Target: an effective electron mass of 0.199 mₑ, tolerance 0.009 mₑ, among 9 crystals of space group Cm. The calculations use LDA in GPAW and treat one candidate at a time. The crystal structures come from an earlier relaxation with r2SCAN. Earlier calculations give the band gap of each candidate:

```
candidate       band gap (eV)
Ge2BiSbS5                0.47
In4Br3Cl                 1.05
Ga3AsP2                  0.97
Mg2SiSnO6                2.11
GaAl3N4                  3.63
ZnBeCdHgS4               0.62
MnCdS2                   0.94
Al2GaCd3As3Se3           0.59
ZnPb3Se2S2               0.79
```

Among crystals of space group Cm, earlier results show that a larger band gap mostly goes with a larger effective electron mass. This guides the choice.

The first calculation treats MnCdS2 and yields 0.215 mₑ. Since the value is too high, we choose ZnPb3Se2S2, whose band gap is smaller at 0.79 eV. Its result is 0.335 mₑ. For ZnPb3Se2S2, the value moves the wrong way. The band gap alone does not settle the outcome. Since the value is too high, we choose Ge2BiSbS5, whose band gap is smaller at 0.47 eV. Its result is 0.197 mₑ. This crystal is the one the search looks for, and the search ends after three runs.